Finding a crystal with a given electron affinity among films with (110) faces

This record follows a search through 10 films with (110) faces for an electron affinity of 4.071 eV, within 0.100 eV. Each candidate is calculated in turn with PBE+D3(BJ), using CP2K. Earlier calculations give the band gap for every candidate, as shown in the following table.

| candidate | crystal structure | film | band gap (eV) |
|---|---|---|---|
| CaHF(110) | half-Heusler | 11.5 Å | 4.4 |
| InP(110) | zinc blende | 6.3 Å | 0.7 |
| LiCl(110) | rock salt | 7.2 Å | 5.1 |
| Ga5As2P3(110) | – | 10 Å, As at the surface | 0.8 |
| SiO2(110) | rutile | 5.9 Å | 4.0 |
| CuI(110) | zinc blende | 6.3 Å | 0.9 |
| Hg2TeSe(110) | Pmc2_1 | 7.8 Å | 0.7 |
| SiC(110) | zinc blende | 10.8 Å, H-capped | 2.0 |
| In2Si2O7(110) | C2/m | 5.1 Å | 1.9 |
| RbKIBr(110) | P4/mmm | 7.1 Å | 4.1 |

For films with (110) faces, earlier results suggest that a larger band gap usually comes with a smaller electron affinity, and the search follows this. Starting with CaHF(110), we obtain 0.627 eV. Too low. Moving to a smaller band gap, the search takes InP(110), at 0.7 eV, which returns 4.570 eV. Drawing a straight line through the last two results, we expect the target near a band gap of 1.2 eV. CuI(110), with 0.9 eV, is the nearest remaining candidate and gives 4.025 eV. So this is the crystal that was looked for, and no further candidates need to be checked.